We want the share of Te replaced by Se at which the density of GeSnTe2 (Pm) reaches 5.64 g/cm³, within 0.02 g/cm³, and we find it with PET-OMat-S calculations in UPET. The settings we can actually compute are 0, 25, 50, 75 and 100 %, and that is the full list.

We begin with 75 %, which gives 5.54 g/cm³. We're below the target, but with a single run we can't tell which direction helps. So we run at 100 % and get 5.45 g/cm³.

Fitting a straight line to the last two results, we land at roughly 47 %. The closest setting is 50 %, and there we get 5.64 g/cm³. We now hit 5.64 g/cm³ within the tolerance, which finishes the search after three runs.